PBEsol calculations in GPAW locate the biaxial strain in the (001) plane that gives GaAlAs2 (P-4m2) a minimum direct gap of 1.04 eV, within 0.01 eV. The available runs cover -1.6, -0.8, 0, +0.8 and +1.6 % and no settings in between.

The search begins at +0.8 %, which gives 0.94 eV. That lies below the target. One run cannot show which way to move, so the next run goes to 0 % and gives 1.04 eV. This is close enough to 1.04 eV to meet the tolerance, so no further runs follow.